Task: among 11 point defects in crystals that contain silicon, locate one whose defect formation energy lies within 0.200 eV of 1.384 eV. Each candidate gets its own PET-OMat-S+D3(BJ) calculation in UPET 0.3.1. Earlier calculations give the outward shift of the neighbours for each candidate, listed in the table below.

| candidate | crystal structure | defect | mean outward shift of neighbours (Å) |
|---|---|---|---|
| Si3Ge3N8 | P-6 | N vacancy (next to 3 Si), cell of 27 atoms | -0.06 |
| Mg2SiSnN4 | I-4 | Mg vacancy (site 1 of 2), cell of 31 atoms | 0.20 |
| ScInSi2O7 | C2 | Si vacancy, cell of 32 atoms | 0.30 |
| ZrSiS | P4/nmm | S-on-Si antisite, cell of 24 atoms | 0.02 |
| SiGe3O8 | P2/m | Si-on-Ge antisite (site 1 of 2), cell of 48 atoms | -0.08 |
| SiC | P6_3mc | C-on-Si antisite (site 1 of 3), cell of 48 atoms | -0.19 |
| SiSnC2 | P6_3mc | Sn vacancy, cell of 31 atoms | 0.05 |
| CrSiTe3 | – | Cr-on-Si antisite, sheet, cell of 30 atoms | -0.09 |
| Si2SnC3 | Cm | Sn vacancy (site 2 of 2), cell of 23 atoms | 0.02 |
| Si5GeSnC5 | Cm | Ge-on-Si antisite (next to 3 C and 1 Ge), cell of 36 atoms | 0.08 |
| SiO2 | Ima2 | O vacancy (site 3 of 3), cell of 35 atoms | -0.32 |

For point defects in crystals that contain silicon, earlier results link a larger outward shift of the neighbours to a higher defect formation energy in most cases. That guides which candidate comes next. We begin the search at the Sn vacancy in SiSnC2, which yields 5.452 eV. We need a lower value and turn to the Cr-on-Si antisite in CrSiTe3, with a smaller outward shift of the neighbours of -0.09 Å. It returns 1.272 eV. That matches 1.384 eV, and the search ends with this crystal after two runs.